**Searching crystals of space group R3m for a given effective hole mass**

Of 12 crystals of space group R3m, one is sought whose effective hole mass is 0.51 mₑ, within 0.09 mₑ. Runs use PBEsol in CP2K, one candidate after another. Each candidate has a known band gap from earlier calculations. They are as follows.

| candidate | band gap (eV) |
|---|---|
| Al4InP5 | 1.06 |
| GePbTeS | 0.43 |
| TiSiC2 | 1.24 |
| AlInCdO4 | 0.96 |
| RbBrO3 | 3.48 |
| LiSbS2 | 0.80 |
| ZnCd4Te5 | 0.49 |
| Si3Ge7 | 0.33 |
| CsBrO3 | 3.72 |
| HfC | 0.53 |
| KBrO3 | 3.26 |
| Zn2Cd2HgS5 | 0.57 |

Among crystals of space group R3m, a larger band gap has mostly gone with a larger effective hole mass in earlier results. The search uses this as a guide, within crystals of space group R3m.

For HfC, the first candidate, the effective hole mass is 0.94 mₑ. Above the target, so the search moves to a smaller band gap. Si3Ge7, with 0.33 eV, gives 0.07 mₑ. That is too low, so next comes a crystal with a larger band gap: ZnCd4Te5, at 0.49 eV. It gives 0.12 mₑ. The search stops here without a result. The target was 0.51 mₑ. Going by the rule and the values gathered, the band gap should lie between 0.49 eV and 0.53 eV, yet no candidate still to be tried falls within those bounds. ZnCd4Te5 came closest, at 0.12 mₑ.